### Which of the crystals that contain antimony has the wanted maximum zone-centre phonon frequency without LO shift

I search 14 crystals that contain antimony for a maximum zone-centre phonon frequency without LO shift of 737 cm⁻¹, within 20 cm⁻¹. Each candidate gets its own MACE-MPA-0 calculation in MACE 0.3.16. Each candidate's mean atomic mass, already known beforehand, is in the table below.

```
candidate,structure,mean atomic mass (u)
Al3SbAs2,P3m1,59
TaSbSe5,I4mm,100
Al3Ga2SbN6,Cm,36
Bi4SbBrO4,C2/m,110
LiAgSb2O6,R32,45
Al4Sb3P,P-43m,63
MgSnSb2,Ima2,97
HoScSb2,R-3m,113
LaSbO3,P2_1/m,62
SiSnSb2,P4/mmm,98
AlIn4SbP4,I-4,73
K2NbSbO6,P4/mmm,39
Ga4Sb2AsP,Pm,79
CdHgSbCl,P3m1,118
```

Earlier results for crystals that contain antimony show that those with a higher mean atomic mass mostly have a lower maximum zone-centre phonon frequency without LO shift, and I use that to guide the choice.

First comes Bi4SbBrO4. Its maximum zone-centre phonon frequency without LO shift is 434 cm⁻¹. That is too low, so I take a crystal with a lower mean atomic mass next: AlIn4SbP4, whose mean atomic mass is 73 u. It gives 380 cm⁻¹. AlIn4SbP4 breaks the rule of thumb and lands further from the target. The mean atomic mass is only part of it. Since the result lies below the target, I pick Al3Ga2SbN6, whose mean atomic mass is lower at 36 u. It gives 747 cm⁻¹. That is within the tolerance, so this is the crystal the search was for.